## Finding the share of C replaced by Si that gives Ta3Nb2C5 (Immm) a chosen density

Our task is to find the share of C replaced by Si at which Ta3Nb2C5 (Immm) has a density of 10.361 g/cm³, within 0.200 g/cm³. Calculations with PET-MAD-S 1.6, run in UPET, will answer it. The choice is restricted to 0, 40, 60 and 100 %, since these are the only settings at which a run can be made.

Starting at 0 %, we find 11.712 g/cm³. Starting at an end of the range gave a value that was too high. That leaves a single direction to search in, and the next choice is 60 %. It yields 9.612 g/cm³. The last two points, joined by a straight line, reach the target at about 39 %. At 40 %, the nearest setting, the result is 10.226 g/cm³. That is close enough to the target of 10.361 g/cm³, so we stop.